**On the share of Mn replaced by Hf required for a given lattice parameter b of Ta3Mn3Sb2 (Pmm2)**

For Ta3Mn3Sb2 (Pmm2), the share of Mn replaced by Hf is sought at which the lattice parameter b comes to 5.21 Å, within 0.01 Å. Each run is a calculation with PBE in the unnamed plane-wave code. The set of settings at which calculations were possible is limited to 0, 33.3, 66.7 and 100 %.

Calculated at 66.7 %, the value is 5.36 Å. The result exceeds the target, but one run alone does not show which way to move. A second run at 100 % gives 5.42 Å. The previous step went in the wrong direction. The next run is therefore placed on the opposite side, at 33.3 %, and yields 5.31 Å. The direction was correct but the step too small. A further run at 0 % yields 5.21 Å. The result is therefore within the tolerance, and the search concludes.